On the pressure required for a prescribed density of H5C9SClO (P-1)

For H5C9SClO (P-1), the pressure is sought that yields a density of 1.87 g/cm³, with a tolerance of 0.03 g/cm³. Answers are obtained from HSE06+D3 calculations carried out with VASP 6.6.1. Calculations could be carried out only at 0, 2, 4 and 8 GPa.

At 0 GPa, the first result is 1.67 g/cm³. The current value is too low. As pressure raises the density, the appropriate next setting is 4 GPa, for which the calculation returned 2.02 g/cm³. From a linear estimate through the last two points, the target is expected near 2.3 GPa. We therefore run at 2 GPa, the closest available setting, and obtain 1.89 g/cm³. The value thus meets the target of 1.87 g/cm³ within the stated tolerance, and the search ends here after three runs.